Using PBE+U in VASP, we calculate the formation energy of 11 crystals of space group Pmmm in sequence until one reaches -2.224 eV/atom within 0.100 eV/atom.

The candidates and their volume per atom, as obtained in earlier calculations, are:

```
candidate	volume per atom (Å³)
Gd3Tl10Fe	27.9
Ba2YNi3O7	13.6
Ba3CaV4O12	12.4
Sr2HoMn3O7	13.8
SmEuCo10	14.2
NdGd2Ga10Rh	20.3
LaGdCo10	14.2
Sr3MgNi4O8	13.1
KBa3V4O12	12.4
SrCaNi2O4	13.1
Ba3SrCr4O12	12.4
```

For crystals of space group Pmmm, a higher formation energy has mostly been found together with a larger volume per atom, and the selection relies on this.

Starting with Gd3Tl10Fe, we obtain a formation energy of 0.065 eV/atom. Since the value lies above the target, we choose NdGd2Ga10Rh, a crystal with a smaller volume per atom (20.3 Å³). It returns -0.560 eV/atom. The result exceeds the target. We turn to Ba2YNi3O7, whose volume per atom is smaller at 13.6 Å³, and obtain -2.232 eV/atom. After three runs, this crystal is identified as the one sought.